The question was which of 8 crystals of space group Pm-3m that contain boron reaches an elastic constant C44 of 73.7 GPa within 2.0 GPa, and we answered it by calculating one candidate at a time with r2SCAN in VASP 6.6.1. The table below lists the volume per atom of each candidate, as known from earlier calculations.

```
candidate  volume per atom (Å³)
EuB6                       10.2
YB6                         9.8
KB6                        10.7
BaB6                       11.1
CaB6                       10.1
YRh3B                      14.6
Sc3InB                     20.6
SrB6                       10.5
```

Earlier results for crystals of space group Pm-3m that contain boron show that those with a larger volume per atom mostly have a higher elastic constant C44, which guides the choice among these candidates.

1. The search began with KB6, with a result of 87.0 GPa.
2. Since the result is too high, we chose CaB6, whose volume per atom is smaller at 10.1 Å³, and obtained 46.4 GPa.
3. This is too low, so we turned to a crystal with a larger volume per atom: SrB6, whose volume per atom is 10.5 Å³, gives 80.5 GPa.
4. Too high, so a smaller volume per atom was needed next. EuB6, with a volume per atom of 10.2 Å³, yields 71.8 GPa.

The result falls within the tolerance, so this is the crystal the search was looking for.